The aim here is to find the biaxial strain in the (0001) plane at which FeI2 (CdI2 type) has a volume per atom of 29.415 Å³, within 0.090 Å³. The calculations use rev-vdW-DF2 in VASP. We only have calculations at -4.5, -3, -1.5 and 0 %, so those are the settings to choose from.

A first calculation at 0 % comes out at 29.979 Å³. So far the result is too high. We know that stretching a crystal usually gives it more volume, so the search moves to -3 %. That run gives 28.730 Å³.

From the last two runs, a linear estimate gives roughly -1.4 %. The next run is at -1.5 %, the nearest available, and gives 29.362 Å³. That is within the tolerance, so the search stops here.